The task here is to find the biaxial strain in the (0001) plane at which MnFeNi9Pt (P3m1) has a volume per atom of 10.83 Å³, allowing 0.02 Å³ either way. The calculations use PBEsol in VASP 6.6.1. For this question, I am limited to -2.4, -1.6, -0.8 and 0 %.

The first run, at 0 %, gives 11.08 Å³.

My result is too high at this point. Since stretching a crystal usually gives it more volume, the next setting should be −1.6 %. It gives 10.83 Å³. This result lies within the tolerance of the target value, so no further run is needed.